The task is to find, among 14 crystals of space group C2/m, a crystal with a density of 14.24 g/cm³. The tolerance is 0.40 g/cm³. The calculations use PET-OMat-S in UPET, one candidate at a time.

The mean atomic mass of all candidates is already available. It is listed below.

\begin{tabular}{lr}
\hline
candidate & mean atomic mass (u) \\
\hline
Ti4CoIr7 & 133 \\
Ge8Se5S3 & 67 \\
KCrF3 & 30 \\
NbV3Se8 & 73 \\
VNi4Mo & 64 \\
Co6Pd & 66 \\
Ta5WC6 & 97 \\
TaW4 & 183 \\
Ti3Co4Ag & 61 \\
Ge5TeSe4 & 81 \\
Cs3Cu8Se6 & 81 \\
ZrV3O8 & 31 \\
LiFePd2O4 & 42 \\
Mg3MnO4 & 24 \\
\hline
\end{tabular}

Earlier results for crystals of space group C2/m show a pattern. Those with a higher mean atomic mass mostly have a higher density. This guides our choice among them.

The first candidate is Ge8Se5S3. Its density comes out at 5.11 g/cm³. The result is too low. The search moves to a higher mean atomic mass. The next candidate is Ti4CoIr7, at 133 u. It yields 14.20 g/cm³. This is within the tolerance of the target. This crystal is the one we were looking for.